Which share of Se replaced by S gives PbSe (rock salt) the right volume per atom

We want to find the share of Se replaced by S at which PbSe (rock salt) has a volume per atom of 27.17 Å³, give or take 0.10 Å³. To get there, we run PBE in VASP 6.6.1. The runs are limited to 0, 25, 50, 75 and 100 %, with nothing in between.

At 50 %, the result is 28.68 Å³.

The value is above the target, but one run doesn't tell us which way to move. At 100 % we get 27.17 Å³.

That lands inside the tolerance around the target of 27.17 Å³, so we stop.